## Looking through crystals that contain aluminium for a set value of formation energy

Which of these 10 crystals that contain aluminium reaches a formation energy of -0.435 eV/atom, within 0.050 eV/atom? We find out by running PBE in VASP on one candidate after another. The table lists the volume per atom of each candidate, as known from earlier calculations.

| candidate | volume per atom (Å³) |
|---|---|
| Al2Ga6Sb2AsP5 (Pm) | 23.34 |
| Al4CoNi2Cu (Pmmm) | 12.26 |
| DyAlNi5 (Pnma) | 13.38 |
| MgAl2C2 (P-3m1) | 11.58 |
| Al3In3Sb2As3P (P31m) | 28.01 |
| ScZr3Al12 (P4mm) | 17.50 |
| LuSc2AlN4 (I-4m2) | 11.47 |
| RbHf2AlS6 (P4/mmm) | 25.78 |
| LuAl3O6 (R-3) | 9.90 |
| AlGa4N5 (R3m) | 11.54 |

For crystals that contain aluminium, earlier results suggest a simple rule: a larger volume per atom mostly means a higher formation energy. We follow it here. The first candidate, AlGa4N5, comes out at -0.643 eV/atom. Since the result is below the target, we pick DyAlNi5, with a larger volume per atom of 13.38 Å³. Result: -0.445 eV/atom. So this is the crystal we wanted, and the search ends here.